Finding the pressure that gives YNi2B2C (I4/mmm) the wanted mean nearest-neighbour distance

The aim here is to find the pressure at which YNi2B2C (I4/mmm) has a mean nearest-neighbour distance of 1.847 Å, to within 0.002 Å, using PBE in GPAW 26.7.0. The choice is restricted to the settings 0, 5, 10 and 15 GPa, since runs are possible at these values only.

We start at 0 GPa, which gives 1.861 Å. So far the value is too high. Since pressure usually brings the atoms closer together, the next run moves to the side that this points to, with 10 GPa, and gives 1.834 Å. A linear estimate from the last two results puts the target near 5.2 GPa. We therefore run at 5 GPa, the closest available setting, and obtain 1.847 Å. Since this lies within the tolerance, no further runs are needed.